The goal is to find the strain along [010] under uniaxial stress that brings the uniaxial stress of LaZnSn (Ima2) to -0.895 GPa, with a tolerance of 0.100 GPa. Each run is a PBEsol calculation in VASP 6.6.1. In this exercise, calculations are limited to -1.6, -0.8, +0.8 and +1.6 %.

The calculation at -0.8 % comes out at -0.591 GPa.

The current value is too high. We know that more stretching needs more tensile stress. That points to -1.6 % as the next setting, and it gives -0.842 GPa. This is within the tolerance, so the search ends here.